The goal is a transverse strain of -0.41 % for HfTiPb2O6 (I4/m), within 0.08 %. We change the strain along [100] under uniaxial stress and calculate the transverse strain with PBE, using VASP 6.6.1. You can run the calculation at -3, -1.5, +1.5 and +3 %, but at no other setting.

First we calculate at -3 %. This gives 0.90 %. The value so far is too high. Since a crystal that is stretched in one direction usually shrinks across it, we move to -1.5 %. It gives 0.44 %. A straight line through the last two points crosses the target near +1.3 %. The closest setting we can run is +1.5 %. It gives -0.41 %. This lies within the tolerance. The search took three runs.